Setting the share of Se replaced by Te to reach a chosen ionisation energy in HfSeS (single layer)

At which share of Se replaced by Te does the ionisation energy of HfSeS (single layer) come to 5.46 eV? We accept results within 0.04 eV. The calculations use PBE in CP2K. The runs are limited to 0, 33.3, 50, 83.3 and 100 %.

The first result, at 50 %, is 5.66 eV. This is too high. One run does not show which way to go. So we make a second run at 100 %. It gives 5.34 eV. A linear estimate from the last two runs gives about 81 %. The closest setting we have is 83.3 %. The run there gives 5.44 eV. That is close enough to the target of 5.46 eV. The search stops here.